This section determines the biaxial strain in the (0001) plane for which WMoSe2S2 (P3m1) has a minimum direct gap of 1.561 eV, with a tolerance of 0.010 eV. The calculations were done with PySCF at the LDA level. Structures were taken from a prior relaxation with PBE+D3(BJ). Permitted settings for the runs: -1, -0.5, 0, +0.5 and +1 %.

The first run, at 0 %, gives 1.440 eV. This is below the target. Since one run does not show which direction to take, a second run is made at +0.5 %. It gives 1.388 eV.

A straight line through the last two runs reaches the target at about -1.16 %. The nearest available setting is -1 %, which gives 1.560 eV. This meets the target of 1.561 eV within the tolerance, and the search stops here.